## Which of the crystals that contain hafnium has the target formation energy?

Using r2SCAN in VASP, we go through 11 crystals that contain hafnium one by one, looking for a formation energy of -3.0874 eV/atom within 0.1000 eV/atom. Below is the mean nearest-neighbour distance of each candidate, as found in earlier calculations.

| candidate | structure | mean nearest-neighbour distance (Å) |
|---|---|---|
| HfTi2SnO8 | P2 | 1.953 |
| HfTiN2 | Pmmn | 2.162 |
| ZrHf2SnSe8 | I-42m | 2.617 |
| HfSi | Pnma | 2.576 |
| HfCo3 | R-3m | 2.498 |
| HfC | P6_3mc | 2.152 |
| NaLaHf2O6 | Imm2 | 2.129 |
| Hf2TiWO8 | Pmmm | 2.023 |
| HfVMo2O8 | P-4m2 | 1.972 |
| ZrHfGeO6 | P3m1 | 2.087 |
| HfNi4P2 | P4_2/mnm | 2.290 |

Earlier results for crystals that contain hafnium show that those with a larger mean nearest-neighbour distance mostly have a higher formation energy, which helps choose where to look next.

The first candidate is HfSi, and its formation energy comes out as -0.8543 eV/atom. Being too high, this points towards a smaller mean nearest-neighbour distance. The candidate HfC, with a mean nearest-neighbour distance of 2.152 Å, gives -0.6293 eV/atom. This time the rule of thumb did not hold: HfC took us further from the target. So the mean nearest-neighbour distance is not all that matters here. The search goes on. Being too high, this points towards a smaller mean nearest-neighbour distance. The candidate HfTi2SnO8, with a mean nearest-neighbour distance of 1.953 Å, gives -3.0910 eV/atom. With that, the crystal we were after is found, after three runs.